**Biaxial strain in the (010) plane needed for the target volume per atom of SnPb5Se6 (P2/m)**

Goal: the biaxial strain in the (010) plane at which the volume per atom of SnPb5Se6 (P2/m) reaches 30.3 Å³, within 0.1 Å³. Calculations with PBE in VASP answer this. Runs are possible only at -0.8, 0, +0.8 and +1.6 %.

Run 1 at 0 % gives 29.7 Å³. It is known that stretching a crystal usually gives it more volume. With the value too low, the next setting is +1.6 %, and it gives 30.3 Å³. The target, 30.3 Å³, is met within tolerance. Search complete.